## The minimum direct gap of crystals of space group R-3m that contain tellurium and the choice of a candidate

The aim is to find, among 11 crystals of space group R-3m that contain tellurium, one with a minimum direct gap of 1.4 eV within 0.1 eV. Candidates are calculated one at a time with PBE in VASP. From earlier calculations, the candidates have the following values of formation energy.

| candidate | formation energy (eV/atom) |
|---|---|
| KBiTe2 | -0.623 |
| Pb5TeS4 | -0.504 |
| Pb2TeSe | -0.485 |
| LaAgTe2 | -0.937 |
| LiBiTe2 | -0.525 |
| Ge2TeSe | -0.134 |
| CaZnTe2 | -0.820 |
| Cs4CdHgTe2 | -0.713 |
| LaAuTe2 | -0.785 |
| Pb2TeS | -0.457 |
| Pb8TeSeS6 | -0.521 |

For crystals of space group R-3m that contain tellurium, previous results indicate that the minimum direct gap is mostly smaller where the formation energy is higher. Candidates are chosen accordingly. For the first candidate, Ge2TeSe, the minimum direct gap is found to be 0.3 eV. The result falls short of the target, so the search turns to a lower formation energy. With Cs4CdHgTe2, whose formation energy is -0.713 eV/atom, the value is 1.8 eV. The last two results, joined by a straight line, point to a formation energy near -0.559 eV/atom. The closest remaining candidate, LiBiTe2 (-0.525 eV/atom), gives 1.1 eV. A straight line through the last two results puts the target at a formation energy of about -0.606 eV/atom. Of the candidates left, KBiTe2 comes nearest (-0.623 eV/atom), and it gives 1.2 eV. The search ends here without a match. On the results so far and the rule guiding the search, the sought crystal should have a formation energy between -0.713 eV/atom and -0.623 eV/atom, but none of the untried candidates falls in that range. The nearest result was that of KBiTe2, at 1.2 eV.